# Choice of pressure to reach a specified lattice parameter b for HfTi2NbO8 (Cmm2)

The question addressed here is which pressure gives HfTi2NbO8 (Cmm2) a lattice parameter b of 6.6546 Å, to within 0.0060 Å. Runs are carried out with PET-OMat-S in UPET 0.3.1. Runs may be carried out at 0, 2.5, 5 and 10 GPa, and at no other settings.

The search begins at 0 GPa, where the value is 6.7733 Å.

It is known that pressure usually shortens the lattice parameters. With the present value too high, the search therefore moves to 2.5 GPa, which returns 6.7399 Å.

A straight line through the last two runs reaches the target at about 8.9 GPa. The nearest available setting is 10 GPa, which gives 6.6547 Å.

That lies within tolerance of the target of 6.6546 Å, and the search stops after three runs.